Let us find, among 9 films that contain scandium, one whose density of states near the Fermi level is 1.66 states/eV per atom within 0.04 states/eV per atom. We calculate the candidates one by one with PBE in CP2K. Earlier calculations give the mean nearest-neighbour distance for each candidate, as listed here.

| candidate | crystal structure | film | mean nearest-neighbour distance (Å) |
|---|---|---|---|
| ScNb2N3(11-20) | – | 9 Å, Sc at the surface | 2.156 |
| Sc2ZnPt(110) | Heusler | 9.3 Å | 2.741 |
| ScSe(001) | rock salt | 10.9 Å | 2.710 |
| LiSc(0001) | – | 10 Å, Sc at the surface | 3.053 |
| LaSc2Se3(001) | – | 9 Å, Sc at the surface | 2.827 |
| YSc2N3(10-10) | P-3m1 | 11.3 Å | 2.150 |
| Li5Sc2(110) | – | 11 Å, Sc at the surface | 3.024 |
| Sc3Cd(0001) | P6_3/mmc | 15.6 Å | 3.134 |
| MgSc6Al3Ag2(110) | – | 7 Å, Ag at the surface | 2.913 |

Among films that contain scandium, a larger mean nearest-neighbour distance has mostly gone with a higher density of states near the Fermi level in earlier results, which tells us where to look.

The first candidate is LaSc2Se3(001). Its density of states near the Fermi level comes out as 0.64 states/eV per atom.

Since the result is too low, LiSc(0001) comes next. Its mean nearest-neighbour distance of 3.053 Å is larger. The calculation gives 1.36 states/eV per atom.

This is too low, so a crystal with a larger mean nearest-neighbour distance is chosen next: Sc3Cd(0001), with a mean nearest-neighbour distance of 3.134 Å. It gives 1.68 states/eV per atom.

This crystal meets the target, and we have found it after three runs.